# Finding the biaxial strain in the (001) plane at which NbAlO4 (Cmmm) reaches a target band gap

Calculations with HSE06@PBE in GPAW 26.7.0 are used to find the biaxial strain in the (001) plane at which the band gap of NbAlO4 (Cmmm) equals 3.32 eV within 0.01 eV. Before these calculations, all structures had been relaxed with PBE. Runs are restricted to -1, 0, +1 and +2 %, and the search is confined to these settings.

The search begins at 0 %, with a result of 3.39 eV.

That is too high, and one run does not show which way to go, so a second run follows at +2 %. It gives 3.32 eV. This is within the tolerance. The search is complete after two runs.